For Li2WSnO6 (P4/m), we search for the pressure that brings the density to 6.207 g/cm³ within 0.020 g/cm³. Each run is a PBEsol calculation in the unnamed plane-wave code. Keep in mind that calculations can be run only at 0, 2.5, 5 and 10 GPa, so the answer has to be one of these settings.

We start at 0 GPa and obtain 6.094 g/cm³. The result so far is too low, and pressure raises the density. On that basis the search continues with 5 GPa, which returns 6.288 g/cm³. Following a straight line through the last two runs leads to roughly 2.9 GPa. The closest available setting, 2.5 GPa, yields 6.194 g/cm³. The result lies within the tolerance, which completes the search after three runs.